### Tuning the volume per atom of LiAlW2O8 (P2) through the biaxial strain in the (100) plane

To find the biaxial strain in the (100) plane at which LiAlW2O8 (P2) attains a volume per atom of 10.49 Å³, within 0.02 Å³, we performed a series of PBE calculations with VASP. Since runs are possible only at -2.25, -1.5, -0.75 and 0 %, the answer is restricted to these values.

The first calculation, at -2.25 %, gives 10.29 Å³.

It is known that stretching a crystal usually gives it more volume. As the current result was too low, this pointed to -0.75 % as the next setting, and the run there gave 10.49 Å³. This value lies within the tolerance, so the search was complete after two runs.